Task: find the pressure at which the minimum direct gap of C (diamond) reaches 7.403 eV, within 0.005 eV. Calculations use G0W0@PBE in VASP. Structures were not relaxed in these runs. They had been relaxed earlier with PBEsol. We can run at 0, 4, 8, 12 and 16 GPa and at no other setting.

The first run is at 0 GPa. It gives 7.376 eV.
The first run used a setting at the end of the range. Its result was too low. Only settings on one side remain. The next run uses 4 GPa. It gives 7.404 eV.
The target was 7.403 eV. This result is within the tolerance, so the search stops.
For reference, interpolation puts exactly 7.403 eV at about 3.86 GPa.